Among 9 crystals of space group C222, a crystal is sought whose density of states near the Fermi level is 0.44 states/eV per atom ± 0.01 states/eV per atom. Candidates are calculated one by one with PBE in FLEUR MaX-R8.1. Crystal structures were relaxed beforehand with PBEsol. The mean atomic mass of each candidate is already known and is listed below.

```
candidate   mean atomic mass (u)
Ga4CdNiBi4                   129
AgPdSn8                      116
AgAuSn8                      125
In8AuPd                      122
In8CdNi                      109
Mg3Cu5                        49
TiTa2Si6                      64
AuPdSn4Sb4                   127
TiMo2Si6                      45
```

For crystals of space group C222, earlier results indicate that the density of states near the Fermi level is mostly higher where the mean atomic mass is higher. The search uses this as a guide. The first run, on AgAuSn8, yields 0.46 states/eV per atom. The value is above the target, which calls for a lower mean atomic mass. AgPdSn8, at 116 u, gives 0.39 states/eV per atom. A linear estimate gives about 122 u for the mean atomic mass required. Among the candidates not yet calculated, In8AuPd is closest at 122 u. Its result is 0.44 states/eV per atom. The tolerance is met, and this crystal is the one looked for. The search took three runs.